Our aim was to identify, among 11 silicon-doped crystals, a crystal with a maximum gap near the Fermi level of 2.47 eV to within 0.09 eV. Each candidate's maximum gap near the Fermi level was calculated in turn with PBEsol in the unnamed plane-wave code. The table below lists the distance to the site's neighbours of the candidates, taken from calculations carried out earlier.

```
candidate   crystal structure                      defect  mean distance to neighbours (Å)
MgAlInO4                  R3m  Si-doped, cell of 28 atoms                            1.769
AlInAsP                  Pmm2  Si-doped, cell of 32 atoms                            2.491
AlGa2In3N6                 Cm  Si-doped, cell of 36 atoms                            1.800
GeBi2O5                Cmc2_1  Si-doped, cell of 32 atoms                            1.652
In2S3                    R-3c  Si-doped, cell of 30 atoms                            2.403
AlGa5P6                  C222  Si-doped, cell of 24 atoms                            2.384
MgSe                 wurtzite  Si-doped, cell of 72 atoms                            2.664
GaAl3As4                 Amm2  Si-doped, cell of 64 atoms                            2.398
Ga3In4AsP6                 Cm  Si-doped, cell of 28 atoms                            2.478
MgAlInSe4                 I-4  Si-doped, cell of 56 atoms                            2.295
AlIn4As2P3                R3m  Si-doped, cell of 30 atoms                            2.540
```

Since earlier work on silicon-doped crystals found that a larger distance to the site's neighbours usually accompanies a smaller maximum gap near the Fermi level, the candidates were chosen with this in mind. We began with Si-doped Ga3In4AsP6 and obtained a maximum gap near the Fermi level of 0.73 eV. As that fell short of the target, Si-doped GeBi2O5 followed, a crystal with a smaller distance to the site's neighbours (1.652 Å), and it gave 2.41 eV. That matches the target of 2.47 eV, and the search was complete.